One candidate at a time, PBEsol calculations in Quantum ESPRESSO 7.5 are used to find which of 12 films with (11-20) faces reaches an ionisation energy of 8.638 eV, to within 0.200 eV.

From earlier calculations, the band gap is available for every candidate. These values are tabulated below.

| candidate | crystal structure | film | band gap (eV) |
|---|---|---|---|
| Al2Ga5In3N10(11-20) | – | 8 Å, Al at the surface | 1.0 |
| CaAlAs(11-20) | P3m1 | 5.9 Å | 0.3 |
| Ga4InAs2P3(11-20) | R3m | 6.0 Å | 0.3 |
| Na2PdC2(11-20) | P-3m1 | 4.5 Å | 1.2 |
| AlIn4As5(11-20) | R3m | 4.2 Å | 1.6 |
| CaSb2O6(11-20) | P-31m | 7.9 Å | 1.7 |
| ScInSO(11-20) | – | 7 Å, O at the surface | 1.3 |
| YScN2(11-20) | – | 8 Å, Sc at the surface | 1.2 |
| Al2SbP(11-20) | R3m | 18.5 Å | 0.3 |
| CdSiP2(11-20) | – | 8 Å, P at the surface | 0.5 |
| CaLiAlF6(11-20) | P312 | 7.5 Å | 6.3 |
| AlN(11-20) | wurtzite | 9.3 Å | 3.0 |

Earlier results for films with (11-20) faces show that those with a larger band gap mostly have a higher ionisation energy. This trend, which holds for films with (11-20) faces, was used to guide the choice.

1. For AlN(11-20), taken first, the ionisation energy is found to be 5.920 eV.
2. The value falls short of the target. A larger band gap is chosen, that of CaLiAlF6(11-20) (6.3 eV), giving 8.501 eV.

With this result the search ends, since this crystal is the one being looked for.